**Crystals that contain magnesium: looking for a given band gap**

Out of 13 crystals that contain magnesium, we want one whose band gap comes to 2.8 eV, with a tolerance of 0.1 eV. The band gap is computed with PBE+U in Quantum ESPRESSO, one candidate after another. The crystal structures had been relaxed with PBE before these calculations.

The table below lists the mean atomic mass of each candidate, which is already known.

| candidate | structure | mean atomic mass (u) |
|---|---|---|
| YMg2NbO6 | Cc | 33 |
| MgZnCd2Te4 | Cm | 103 |
| MgZnGa4O8 | F-43m | 35 |
| Mg3ZnO4 | Pm-3m | 25 |
| MgZnO2 | R3m | 30 |
| MgZn3HgTe5 | R3m | 106 |
| MgZnSi2O6 | R3 | 24 |
| Mg2SiO4 | I4/mmm | 20 |
| MgZnW2O8 | P2 | 49 |
| MgZnAl4O8 | F-43m | 23 |
| MgSc4ZnO8 | F-43m | 28 |
| YMg2VO6 | Cc | 28 |
| Mg3Zn2O5 | C2/m | 28 |

For crystals that contain magnesium, earlier results suggest that the mean atomic mass and the band gap move in opposite directions: a higher mean atomic mass mostly means a smaller band gap. The choice of candidate follows this rule.

The first candidate is Mg2SiO4, and its band gap comes out as 3.6 eV.

We are above the target. The next crystal, MgZnGa4O8, has a higher mean atomic mass (35 u) and gives 2.7 eV.

This is the crystal we were looking for, so the search stops here.